**Selection of a crystal with a chosen minimum optical phonon frequency from crystals of space group R3m**

Which of 11 crystals of space group R3m has a minimum optical phonon frequency of 177.11 cm⁻¹, within 6.00 cm⁻¹? The minimum optical phonon frequency is calculated with PBEsol in GPAW 26.7.0, one candidate at a time.

Earlier calculations provide the following volume per atom for the candidates.

| candidate | volume per atom (Å³) |
|---|---|
| Ga2AsP | 22.0 |
| MgHgSe2 | 27.6 |
| B2PN | 8.7 |
| AlTlSeS | 21.7 |
| Be3CdSe3S | 18.8 |
| GePbSeS | 23.5 |
| AgAuI2 | 33.4 |
| TlBAsP | 19.7 |
| MgZnSe2 | 24.2 |
| MgCdSe2 | 27.1 |
| AlBAs2 | 18.2 |

Earlier results for crystals of space group R3m show that those with a larger volume per atom mostly have a lower minimum optical phonon frequency. This guides the choice.

The first candidate is TlBAsP. Its minimum optical phonon frequency comes out as 46.44 cm⁻¹.

Since the value is too low, the search moves to a smaller volume per atom. B2PN, with 8.7 Å³, gives 288.95 cm⁻¹.

The result exceeds the target. The next candidate should have a larger volume per atom, and AlBAs2, at 18.2 Å³, is chosen. It yields 84.56 cm⁻¹.

The search ends without a match. From the results so far and the rule guiding the search, the wanted crystal should have a volume per atom between 8.7 Å³ and 18.2 Å³. None of the untried candidates falls in that interval. The closest result was that of AlBAs2, at 84.56 cm⁻¹.